Calculations with GFN1-xTB, run in tblite, are made one candidate at a time to find which of 10 crystals of space group Cm reaches a Debye temperature of 894.9 K, within 20.0 K.

Below, the volume per atom of each candidate is given as found in earlier calculations.

| candidate | volume per atom (Å³) |
|---|---|
| Si4SnC5 | 11.598 |
| Si2GeSn5 | 29.117 |
| Al5BP6 | 19.761 |
| Si6GeSn | 23.295 |
| ScAlGa6In4N12 | 13.801 |
| Al5Ga2As6P | 22.198 |
| AlB4AsN4 | 12.445 |
| AlGa4As4P | 23.198 |
| Si4GeC5 | 11.462 |
| Si2Ge3Sn | 24.479 |

Earlier results for crystals of space group Cm show that those with a larger volume per atom mostly have a lower Debye temperature. This guides the choice of candidates. First in line is AlB4AsN4, with a calculated value of 471.1 K. Since the value is too low, we turn to Si4GeC5, with a smaller volume per atom of 11.462 Å³. The result is 890.2 K. This crystal is the one that was looked for, and the search ends here.